Finding the biaxial strain in the (0001) plane that gives MgCdSn2O6 (R3) the wanted minimum direct gap

Using r2SCAN in VASP 6.6.1, we look for the biaxial strain in the (0001) plane at which MgCdSn2O6 (R3) has a minimum direct gap of 2.440 eV, give or take 0.020 eV. The crystal structures used here had been relaxed beforehand with PBE. We can only run the calculation at -2, -1, 0, +1 and +2 %.

We start at 0 %, which gives 2.280 eV.

Too low so far. Since one run gives no direction, we add a run at +1 % and get 2.178 eV.

From a straight line through the two latest points, the target should lie near −1.6 %. At −2 %, the nearest available setting, we get 2.434 eV.

This meets the target of 2.440 eV within the tolerance, so no further runs are needed.

Here is a summary of all the runs above, listed in the order we ran them.

<table>
<tr><th>strain (%)</th><th>minimum direct gap (eV)</th></tr>
<tr><td>0</td><td>2.280</td></tr>
<tr><td>1</td><td>2.178</td></tr>
<tr><td>−2</td><td>2.434</td></tr>
</table>